Runs with PBEsol in Quantum ESPRESSO are used to pin down the strain along [100] under uniaxial stress at which the volume per atom of WMo2Si6 (C222) equals 13.322 Å³, to within 0.020 Å³. Worth bearing in mind that runs are limited to -2, -1, 0, +1 and +2 %.

A first calculation at 0 % comes out at 13.235 Å³.

Because stretching a crystal usually gives it more volume, and the current value is too low, +2 % is the setting to try next. It gives 13.401 Å³.

The last two runs, joined by a straight line, point to roughly +1.0 %. Running at +1 %, the nearest available, gives 13.317 Å³.

That is near enough to 13.322 Å³. Search finished after three runs.

The runs above are tabulated here in the sequence they were done.

| strain (%) | volume per atom (Å³) |
|---|---|
| 0 | 13.235 |
| 2 | 13.401 |
| 1 | 13.317 |